### Setting the band gap of Zn3CdSe2S2 (P3m1) by adjustment of the thickness of a film with (11-20) faces

We seek the thickness of a film with (11-20) faces at which Zn3CdSe2S2 (P3m1) attains a band gap of 1.922 eV, within 0.040 eV, using PBE calculations in VASP. Calculations are, however, available only at 4, 6, 8 and 10 Å, so the answer must be drawn from these settings alone.

The first run, at 4 Å, gives 2.505 eV. 6 Å is taken next, because the first run, made at the outermost setting, returned a value that was too high and so left only one direction open. The value at 6 Å is 2.068 eV. The change was in the right sense but too small, and 8 Å, beyond the last setting, is tried next. This yields 1.918 eV. This agrees with the target of 1.922 eV to within the tolerance, and the search ends after three runs.

All the runs discussed in this section are collected below, in order of execution.

| thickness (Å) | band gap (eV) |
|---|---|
| 4 | 2.505 |
| 6 | 2.068 |
| 8 | 1.918 |